At which biaxial strain in the (001) plane does the volume per atom of ZrHfAl2Ni2 (Amm2) reach 15.00 Å³, to within 0.04 Å³? Calculations with PBEsol in VASP answer the question. The available runs cover -2, -1, 0, +1 and +2 % and nothing in between.

A first run at 0 % returns 15.39 Å³. So far the result is too high, and stretching a crystal usually gives it more volume. That points the search toward -1 %, where the value becomes 15.21 Å³. The last two results, joined by a straight line, suggest about -2.2 %. At -2 %, the nearest setting on offer, the value is 15.03 Å³. With the target reached within the tolerance, no further runs are needed. In total the search took three runs.